## Tuning the volume per atom of YAl3Ni2 (P6/mmm) by biaxial strain in the (11-20) plane

Sought: the biaxial strain in the (11-20) plane at which YAl3Ni2 (P6/mmm) has a volume per atom of 15.510 Å³, within 0.060 Å³. Calculated with PET-OMat-S in UPET 0.3.1. The available settings are limited to -4.5, -3, -1.5 and 0 %.

Starting at 0 % gives 15.905 Å³.
So far the result is too high, and because stretching a crystal usually gives it more volume, the search moves to −1.5 %: 15.616 Å³.
Going further, to −3 %, gives 15.337 Å³.
Between the neighbouring settings −3 % and −1.5 % the result passes 15.510 Å³ without either coming within the tolerance. The nearest result is 15.616 Å³, for −1.5 %. A straight line between the two gives the target at about −2.1 %.